Sought: a crystal among 13 crystals that contain sulfur with a bulk modulus of 58.54 GPa, to within 1.00 GPa. Calculations use Stillinger-Weber in LAMMPS 22 Jul 2025, one candidate after another.

The following values of mean nearest-neighbour distance for the candidates come from earlier calculations.

| candidate | mean nearest-neighbour distance (Å) |
|---|---|
| ZnCd3Te3S (Amm2) | 2.628 |
| Zn4Cd4Te7S (Cm) | 2.620 |
| CdHg5Te2Se2S2 (C2) | 2.618 |
| Hg2SeS (Pmc2_1) | 2.562 |
| Zn2Cd2TeSe2S (P2) | 2.493 |
| Zn6Te3Se2S (Pm) | 2.477 |
| Cd4HgS5 (Cm) | 2.527 |
| ZnHg3Se2S2 (Pm) | 2.474 |
| Zn2Cd4TeS5 (P3m1) | 2.463 |
| Zn6Te2SeS3 (Pmm2) | 2.439 |
| Cd5Se2S3 (I-4m2) | 2.558 |
| Zn6Te3SeS2 (P-4m2) | 2.477 |
| ZnCd4Te2Se2S (Cm) | 2.572 |

For crystals that contain sulfur, earlier results show that the bulk modulus is mostly lower when the mean nearest-neighbour distance is larger, so the next candidate is chosen with that in mind.

The first calculation, for ZnCd3Te3S, gives 50.25 GPa. That lies below the target. Choosing a smaller mean nearest-neighbour distance leads to ZnCd4Te2Se2S, at 2.572 Å, which gives 53.25 GPa. The last two results, joined by a straight line, suggest a mean nearest-neighbour distance of about 2.473 Å. Among the remaining crystals, ZnHg3Se2S2 at 2.474 Å is closest. It gives 63.80 GPa. Linear estimate from the last two results: a mean nearest-neighbour distance of about 2.523 Å. The closest remaining candidate is Cd4HgS5, at 2.527 Å, giving 62.47 GPa. Too high, so the search moves to a larger mean nearest-neighbour distance. Cd5Se2S3, at 2.558 Å, gives 57.93 GPa. It is therefore the crystal that was sought, and no further candidates need checking.